Among 14 films that contain oxygen, the task is to find one with an ionisation energy of 5.677 eV, within 0.100 eV. Candidates were run with PBE in VASP, one by one.

The mean nearest-neighbour distance of each candidate is known from earlier calculations and listed below.

```
candidate         crystal structure    film  mean nearest-neighbour distance (Å)
ZrWN2O2(010)                     Pc  10.2 Å                               1.9371
Li2O(110)              antifluorite   4.9 Å                               1.9480
MgZnO2(001)                I4_1/amd   6.5 Å                               2.1228
ZnBeO2(110)                   I-42d   4.6 Å                               1.6520
HfO2(100)                  P4_2/nmc  10.8 Å                               2.0310
La2ScAlO6(11-20)                R-3   5.6 Å                               1.9929
ZrHfO4(010)                      Pc  10.1 Å                               2.0653
CaWO4(001)                   I4_1/a  11.5 Å                               1.9079
SrCO3(010)                     Pnma  10.3 Å                               1.5356
NbVO5(100)                   Pmn2_1   9.3 Å                               1.7487
Mg3Zn2O5(001)                  Immm  22.7 Å                               2.1039
LuTiClO3(100)                  C2/m   9.5 Å                               2.0431
ZrO2(001)                  I4_1/amd  13.5 Å                               2.0843
Mg3ZnO4(11-20)                 R-3m   7.6 Å                               2.0509
```

For films that contain oxygen, previous calculations suggest a simple rule: where the mean nearest-neighbour distance is larger, the ionisation energy is mostly lower. The next candidate is picked accordingly. A first calculation for ZnBeO2(110) yields an ionisation energy of 6.225 eV. The result lies above the target. We therefore moved to a larger mean nearest-neighbour distance and tried CaWO4(001) (1.9079 Å), which gives 7.608 eV. Contrary to the rule of thumb, CaWO4(001) took the value further from the target. The mean nearest-neighbour distance is evidently not the only factor, so the search carries on. Since the value is too high, the next candidate should have a larger mean nearest-neighbour distance. That is MgZnO2(001), at 2.1228 Å, and it yields 4.555 eV. The last two results, joined by a straight line, suggest a mean nearest-neighbour distance of about 2.0438 Å. The nearest candidate still available is LuTiClO3(100) at 2.0431 Å. It gives 6.159 eV. Drawing a straight line through the two most recent results gives a mean nearest-neighbour distance of roughly 2.0670 Å. Among those left, ZrHfO4(010) (2.0653 Å) is nearest, and its result is 7.026 eV. With ZrHfO4(010) the value went the wrong way, contrary to the rule of thumb. Clearly the mean nearest-neighbour distance does not decide everything, and the search goes on. Since the value is too high, the next candidate should have a larger mean nearest-neighbour distance. That is Mg3Zn2O5(001), at 2.1039 Å, and it yields 5.705 eV. The search is finished: this is the crystal that was sought, found after six runs.